For Ti3VC2N2 (Cm), we look for the biaxial strain in the (001) plane at which the volume per atom equals 8.863 Å³ to within 0.020 Å³. Each run uses PBEsol in Quantum ESPRESSO. Calculations can be done at -3.6, -2.4, -1.2 and 0 % only, which sets the resolution of the answer.

The search begins at 0 %, which gives 9.325 Å³. Setting -2.4 % is tried next and gives 9.005 Å³. The choice follows from the last result being too high, since stretching a crystal usually gives it more volume. From the last two runs, a linear estimate gives -3.5 %. At -3.6 %, the closest available setting, the result is 8.853 Å³. That meets the target of 8.863 Å³ within the tolerance. The search ends after three runs.